In this exercise, the defect formation energy of 12 point defects in crystals that contain aluminium is calculated candidate by candidate with PBE in GPAW 26.7.0, until one is found at 5.8 eV within 0.2 eV. The maximum shift of a host atom of each candidate is known from earlier calculations and is listed in the following table.

| candidate | crystal structure | defect | max. shift of a host atom (Å) |
|---|---|---|---|
| AlSb | zinc blende | Li interstitial, cell of 33 atoms | 0.073 |
| Be4AlCu | Imm2 | Be vacancy (12-fold site), −4.5% biaxial strain in the (110) plane, cell of 35 atoms | 0.099 |
| GaAlAs2 | P-4m2 | Al-on-Ga antisite, cell of 32 atoms | 0.013 |
| AlInB2P4 | R3m | Al vacancy, cell of 31 atoms | 0.350 |
| AlIn3As4 | Pmm2 | Al-on-In antisite (site 1 of 2), cell of 32 atoms | 0.146 |
| AlInCdS4 | – | In-on-S antisite (next to 3 Al), sheet, cell of 28 atoms | 0.209 |
| Ti6Al16Ir7 | Fm-3m | Ti-on-Al antisite (13-fold site), cell of 29 atoms | 0.044 |
| ScAlCS | Pmm2 | Sc vacancy, cell of 31 atoms | 0.434 |
| YAl2InN4 | P-42m | Al-on-Y antisite, cell of 32 atoms | 0.250 |
| Al4C3 | R-3m | Al vacancy (1-fold site), cell of 48 atoms | 0.181 |
| Al5AsP4 | I-4 | Al-on-As antisite, cell of 40 atoms | 0.167 |
| AlGa5As6 | P3m1 | Al-on-As antisite (site 2 of 6), cell of 36 atoms | 0.056 |

For point defects in crystals that contain aluminium, earlier results indicate that the defect formation energy is mostly higher where the maximum shift of a host atom is larger. The choice of candidate is guided accordingly.

1. Starting with the Al-on-As antisite in AlGa5As6, we obtain 2.4 eV.
2. The value lies below the target, which points to a crystal with a larger maximum shift of a host atom. For the Al-on-Y antisite in YAl2InN4, with 0.250 Å, the result is -0.1 eV.
3. The result for the Al-on-Y antisite in YAl2InN4 does not follow the expected tendency, moving away from the target. We conclude that the maximum shift of a host atom is not all that counts and carry on. Since the value is too low, the next candidate should have a larger maximum shift of a host atom. We choose the Sc vacancy in ScAlCS (0.434 Å), which gives 5.8 eV.

This meets the requirement, and the search is complete after three runs.